### Screening films with (110) faces for a target ionisation energy

We looked for a crystal with an ionisation energy of 5.2 eV, give or take 0.2 eV, among 12 films with (110) faces. Candidates were calculated one by one with HSE06@PBE in GPAW. The crystal structures were relaxed with r2SCAN before these calculations. Here is the band gap for each candidate, taken from earlier calculations.

```
candidate      crystal structure             film  band gap (eV)
Cs2SnCl6(110)              Fm-3m            7.3 Å           4.33
Cs2SiF6(110)               Fm-3m            6.3 Å           8.40
Pb2TeSe(110)                P4mm            9.5 Å           1.04
SiGe(110)            zinc blende  7.8 Å, H-capped           1.85
ZrSeS(110)                  Imma            5.3 Å           2.18
BeSiAs2(110)               I-42d           11.3 Å           1.08
Li2S(110)           antifluorite            6.0 Å           4.12
LaSO(110)                   Cmce            5.4 Å           3.24
Rb2SiF6(110)               Fm-3m           11.9 Å           8.71
NaNO2(110)                  Imm2           15.2 Å           4.36
KCl(110)               rock salt           11.0 Å           5.59
BeSe(110)            zinc blende            9.2 Å           3.11
```

Earlier results for films with (110) faces show that those with a larger band gap mostly have a higher ionisation energy. This helps decide which candidate to try next.

The first candidate is Cs2SiF6(110), with an ionisation energy of 9.5 eV. Too high. We move to a smaller band gap and try ZrSeS(110) (2.18 eV), which gives 6.3 eV. That is too high, so next comes a crystal with a smaller band gap: Pb2TeSe(110), at 1.04 eV. It gives 4.8 eV. Drawing a straight line through the last two points, the target should sit near a band gap of 1.34 eV. BeSiAs2(110) is nearest among those left, with 1.08 eV, and comes out at 5.5 eV. We stopped here without finding a suitable crystal. Judging by the data collected and the rule that guided the choices, a band gap from 1.04 eV to 1.08 eV is what's needed. None of the candidates not yet computed sits in that window. The best we got was 5.5 eV, for BeSiAs2(110).